This search goes through 8 crystals that contain calcium until one reaches a band gap of 7.87 eV within 0.20 eV. Calculations use HSE06@PBE in GPAW, one candidate at a time. The geometries used here were relaxed with PBE in a separate step. Known values of the mean atomic mass for the candidates:

```json
[
  {"candidate": "Ca2Zr2SO5", "structure": "Pmn2_1", "mean atomic mass (u)": 37.5},
  {"candidate": "CaZrS3", "structure": "R32", "mean atomic mass (u)": 45.5},
  {"candidate": "Ca2TeSe", "structure": "R-3m", "mean atomic mass (u)": 71.7},
  {"candidate": "Ba2CaCl6", "structure": "I4/mmm", "mean atomic mass (u)": 58.6},
  {"candidate": "CaO", "structure": "rock salt", "mean atomic mass (u)": 28.0},
  {"candidate": "CaMgF4", "structure": "I4_1md", "mean atomic mass (u)": 23.4},
  {"candidate": "Ca3AsN", "structure": "Pm-3m", "mean atomic mass (u)": 41.8},
  {"candidate": "Ca2ZnO3", "structure": "Immm", "mean atomic mass (u)": 32.3}
]
```

Previous results for crystals that contain calcium show mean atomic mass and band gap moving in opposite directions in most cases, with a higher mean atomic mass usually paired with a smaller band gap. This guides the selection. We start with Ca2ZnO3. Its band gap comes out as 4.20 eV. Below the target, so the search turns to a lower mean atomic mass. CaMgF4, at 23.4 u, yields 8.79 eV. A straight line through the two latest results suggests a mean atomic mass of about 25.2 u. The next run is for CaO, at 28.0 u, and gives 5.63 eV. The search ends here without a match. The results so far and the search rule put the wanted crystal at a mean atomic mass between 23.4 u and 28.0 u, but none of the untried candidates falls in that range. The closest result was that of CaMgF4, at 8.79 eV.